Search over thickness of a film with (11-20) faces for a set minimum direct gap of BN (wurtzite)

The task is to find the thickness of a film with (11-20) faces for which the minimum direct gap of BN (wurtzite) equals 4.147 eV, allowing 0.080 eV. Runs are done with HSE06@PBE in GPAW. These calculations use geometries relaxed earlier with PBEsol. Calculations are limited to the settings 3.8, 5.1, 6.4 and 7.6 Å.

Starting at 5.1 Å gives 5.434 eV. Too high so far, and one run does not show which way to move. Second run at 6.4 Å: 5.517 eV. Since the last step went away from the target, the next run is at 3.8 Å, on the other side. It gives 4.165 eV. That meets the target of 4.147 eV within tolerance. No further runs needed.